Screening crystals of three elements for a target maximum zone-centre phonon frequency without LO shift

We search 10 crystals of three elements for one with a maximum zone-centre phonon frequency without LO shift of 846.04 cm⁻¹ within 20.00 cm⁻¹, calculating maximum zone-centre phonon frequency without LO shift with N12 in VASP for one candidate at a time.

From earlier calculations, the candidates have the following bulk moduli:

<table>
<tr><th>candidate</th><th>bulk modulus (GPa)</th></tr>
<tr><td>BeCu3Te4 (P-43m)</td><td>58.43</td></tr>
<tr><td>MgTiO3 (R3c)</td><td>170.51</td></tr>
<tr><td>Al3As2P (Imm2)</td><td>81.13</td></tr>
<tr><td>LuAuO2 (P6_3/mmc)</td><td>130.59</td></tr>
<tr><td>Al3SbAs2 (Imm2)</td><td>67.18</td></tr>
<tr><td>BaSiO3 (cubic perovskite)</td><td>204.38</td></tr>
<tr><td>MgHgTe2 (I-42d)</td><td>36.15</td></tr>
<tr><td>MgSiO3 (R3c)</td><td>241.24</td></tr>
<tr><td>InCuSe2 (P3m1)</td><td>49.89</td></tr>
<tr><td>Al3BiAs2 (Imm2)</td><td>61.72</td></tr>
</table>

For crystals of three elements, a higher maximum zone-centre phonon frequency without LO shift is mostly found together with a higher bulk modulus, according to earlier results. Candidates are chosen accordingly.

Initial candidate: BeCu3Te4, with 499.14 cm⁻¹. The last value lies below the target. Moving to a higher bulk modulus, MgTiO3 (170.51 GPa) is calculated, and 788.55 cm⁻¹ is obtained. A linear estimate in bulk modulus gives about 192.77 GPa. The best match left is BaSiO3 (204.38 GPa), with 537.97 cm⁻¹. For BaSiO3, the deviation from the target increased against expectation. Bulk modulus alone does not determine the outcome. To bring the value up, MgSiO3 is chosen for its higher bulk modulus (241.24 GPa). Result: 849.31 cm⁻¹. This crystal is therefore identified as the one sought, and no further candidates are examined.